The aim of this part of the work was to locate the share of La replaced by Bi for which the density of La2ScAlO6 (I4/m) equals 7.839 g/cm³ within a tolerance of 0.100 g/cm³. The calculations were carried out with PBEsol in VASP 6.6.1. Since runs are possible only at 0, 25, 50, 75 and 100 %, the answer is restricted to these values.

At 25 %, the initial run gives 6.754 g/cm³. With the value below the target and only one run available, we probed the dependence with a calculation at 0 %, which gives 6.246 g/cm³. A straight line through the last two results reaches the target at about 78 %. The nearest available setting is 75 %, which gives 7.779 g/cm³. The result is thus within the tolerance, and the search concluded after three runs in total.